### Which biaxial strain in the (001) plane brings Na2CO3 (C2/m) to the desired mean nearest-neighbour distance

Using r2SCAN in VASP, I searched for the biaxial strain in the (001) plane at which the mean nearest-neighbour distance of Na2CO3 (C2/m) equals 1.6572 Å, within a tolerance of 0.0004 Å. Runs are possible only at the following settings: -1.5, 0, +1.5 and +3 %.

The starting point was 0 %, where the result was 1.6609 Å.

With the result too high, I relied on the fact that stretching a crystal usually moves its atoms apart. That points towards -1.5 %, which gave 1.6569 Å.

With this result the target is met within the tolerance, after two runs.